### Screening crystals of four elements for a prescribed effective electron mass

A crystal with an effective electron mass of 0.108 mₑ within 0.020 mₑ is sought among 10 crystals of four elements. The calculations, performed one candidate at a time, employ rev-vdW-DF2 in VASP 6.6.1. For each candidate, the minimum direct gap has been determined in earlier calculations. These values are collected below.

| candidate | structure | minimum direct gap (eV) |
|---|---|---|
| Sn2Pb2Se3S | Pm | 0.83 |
| WMoTe2S2 | Cm | 1.13 |
| Ga2B2AsN3 | Pmm2 | 1.48 |
| Ge2Bi3SbTe8 | Pm | 0.44 |
| WMo3Se4S4 | Pm | 1.06 |
| VReMo2S8 | Imm2 | 1.15 |
| Ga3InSe3S | P3m1 | 0.46 |
| Ge2Sn2TeS3 | Pm | 0.50 |
| YbGePCl | R3m | 1.33 |
| ZnGeCS | Pmm2 | 0.74 |

The choice of the next candidate is informed by earlier results for crystals of four elements, in which the effective electron mass tends to be larger where the minimum direct gap is larger. The initial candidate, Ga2B2AsN3, returns an effective electron mass of 0.547 mₑ. The value lies above the target. The next candidate, Sn2Pb2Se3S, has a smaller minimum direct gap of 0.83 eV and gives 0.209 mₑ. A linear estimate from the two most recent results suggests a minimum direct gap of approximately 0.64 eV. The nearest remaining candidate is ZnGeCS, with 0.74 eV, which yields 0.273 mₑ. Contrary to the rule of thumb, ZnGeCS moved the result away from the target. Evidently the minimum direct gap does not account for everything, and the search goes on. With the result too high, Ga3InSe3S is selected for its smaller minimum direct gap (0.46 eV). Its calculated value is 0.106 mₑ. This identifies the crystal sought, and no further candidates need to be examined.